The goal was to identify which of 9 crystals of space group P1 has an effective hole mass of 2.1 mₑ to within 0.1 mₑ. For this purpose, the effective hole mass was calculated with PBE in Quantum ESPRESSO 7.5, one candidate after another.

The candidates and their band gap, taken from earlier calculations, are summarised in the following table.

```
candidate   band gap (eV)
MgZn3Si4N8          3.284
ScAl2Ga2N5          1.922
MgZnGeSnN4          1.218
HfSi2SnO8           3.372
Zr3HfS8             0.775
LaYTa2O8            3.003
Na2Li2B2O5          4.086
Li3VTe4O12          1.965
Mg3ZnSi4N8          3.612
```

Since earlier results for crystals of space group P1 show that a larger effective hole mass is mostly found where the band gap is larger, the search was directed accordingly.

The first candidate, Zr3HfS8, gives an effective hole mass of 0.5 mₑ. The value falls short of the target, and we therefore selected LaYTa2O8, whose band gap of 3.003 eV is larger. Its calculation gives 2.1 mₑ. This candidate is accordingly the crystal in question, which brought the search to an end.